SrTaNO2 (Pmc2_1): finding the thickness of a film with (010) faces that gives a chosen band gap

Which thickness of a film with (010) faces brings the band gap of SrTaNO2 (Pmc2_1) to 2.01 eV, within 0.07 eV? Calculations with r2SCAN, carried out in the unnamed plane-wave code, settle this. The structures used here come from an earlier relaxation with PBEsol. The settings open to calculation are 5.7, 11.5, 17.2 and 23 Å.

Starting at 23 Å, we obtain 1.79 eV. With the first run at the edge of the range and its value too low, one side of the range is closed. The next run is at 11.5 Å. Its value is 2.26 eV. The target lies between the results at 11.5 Å and 23 Å. The next run is therefore at 17.2 Å, between the two, and gives 1.97 eV. This meets the target of 2.01 eV within the tolerance. The search stops after three runs.